Here we search for the share of Ge replaced by Si that gives PdPtGe (Pm) a volume per atom of 15.3 Å³, to within 0.1 Å³. The calculations are done with r2SCAN, using the unnamed plane-wave code. To answer this, we work with a short list of settings: 0, 33.3, 66.7 and 100 %. No other settings can be used for the runs.

To start, we run the calculation at 100 %. It gives 14.4 Å³. With 33.3 %, the next run gives 15.1 Å³. We chose this setting because the first run, made at one end of the range, gave a value that was too low, which leaves only the settings on one side. The last two runs define a straight line, and that line reaches the target near 14 %. The closest setting on offer is 0 %. It gives 15.3 Å³. We have reached 15.3 Å³ within the tolerance, and the search ends here.